Using PBEsol in VASP, we searched for the share of La replaced by Lu giving a mean nearest-neighbour distance of 2.685 Å for LaS (rock salt), to within 0.010 Å. The available runs covered 0, 25, 50, 75 and 100 % and no other settings.

The first run, at 75 %, gave 2.731 Å.

As the value was too high and the direction unclear, we made a second run at 100 %. The result was 2.657 Å. The search ended without a match. 75 % and 100 % were adjacent settings whose results bracketed 2.685 Å, yet both fell outside the tolerance. 100 % came closest with 2.657 Å. Linear interpolation put the target at roughly 91 %.